## A screen of crystals that contain tellurium by Fermi velocity

The question here is which of 12 crystals that contain tellurium reaches a Fermi velocity of 2.50 ×10⁵ m/s, give or take 0.30 ×10⁵ m/s. We calculated the Fermi velocity one candidate at a time, using LDA in Quantum ESPRESSO 7.5. Before these calculations, the crystal structures had been relaxed with r2SCAN.

Here is the mean atomic mass of each candidate, which is known before the search starts.

```
candidate          mean atomic mass (u)
GaSnTe2 (P4/mmm)                  110.9
InSnTe2 (P4/mmm)                  122.2
FePdTe2 (P-3m1)                   104.4
Cd2TeSe (P4/mmm)                  107.8
ZnPtTeSe (P4/mmm)                 116.8
FeTe (NiAs type)                   91.7
PtTe (NiAs type)                  161.3
GaAuTe2 (P-3m1)                   130.5
PtGeTeSe (P4/mmm)                 118.6
AlSnTe2 (P4/mmm)                  100.2
PdTe (NiAs type)                  117.0
PdTe (rock salt)                  117.0
```

For crystals that contain tellurium, a higher mean atomic mass usually goes along with a higher Fermi velocity, based on earlier results. This helped us choose the next candidate.

We started with AlSnTe2, which gives 5.90 ×10⁵ m/s. This is too high, so next we tried a crystal with a lower mean atomic mass: FeTe, whose mean atomic mass is 91.7 u. It gives 2.77 ×10⁵ m/s. Since this is within the tolerance of the target, we can stop here.